We want to find the biaxial strain in the (0001) plane at which Si3N4 (P6_3/m) has a density of 3.26 g/cm³, within 0.01 g/cm³. The runs are done with MACE-MPA-0, using MACE. The calculations are limited to a fixed set of settings, namely -2.4, -1.6, -0.8 and 0 %, and no values in between are available.

At −1.6 %, the starting point, the result is 3.22 g/cm³.

The value so far is too low. Since stretching a crystal usually lowers its density, the next setting should lie on the side this indicates, and so we take −2.4 %, which gives 3.26 g/cm³.

The result is close enough to the target of 3.26 g/cm³, and no further runs are needed.